The aim is to identify which of 13 crystals of three elements has a maximum zone-centre phonon frequency without LO shift of 180.35 cm⁻¹, within 20.00 cm⁻¹. The maximum zone-centre phonon frequency without LO shift is calculated for one candidate at a time with PET-OMAD-S in UPET 0.3.1. The mean atomic mass is known for all candidates, as shown in the table.

| candidate | mean atomic mass (u) |
|---|---|
| La2ScTl9 (P-3m1) | 180.18 |
| CaAuBi (half-Heusler) | 148.68 |
| Al7As5P2 (R3m) | 44.67 |
| MgCd5As4 (P-42m) | 88.60 |
| GaIn2P3 (Imm2) | 65.38 |
| Sb4Te3Se3 (C2/m) | 110.68 |
| Mg2TeSe (I-42d) | 63.80 |
| BaSrGa10 (P6/mmm) | 76.85 |
| CuScO2 (R-3m) | 35.12 |
| In4PN3 (P-43m) | 66.53 |
| Rb2SnCl6 (Fm-3m) | 55.82 |
| Ga3InO6 (R3) | 42.00 |
| AlPO4 (I-4) | 20.33 |

For crystals of three elements, earlier results indicate that the maximum zone-centre phonon frequency without LO shift is mostly lower where the mean atomic mass is higher. The candidates are chosen on this basis.

The search begins with MgCd5As4, giving 240.61 cm⁻¹. Since the value was above the target, Sb4Te3Se3 was tried next, with a higher mean atomic mass of 110.68 u. The result was 179.98 cm⁻¹. The target of 180.35 cm⁻¹ is thereby met within the tolerance, and this crystal is identified as the one sought.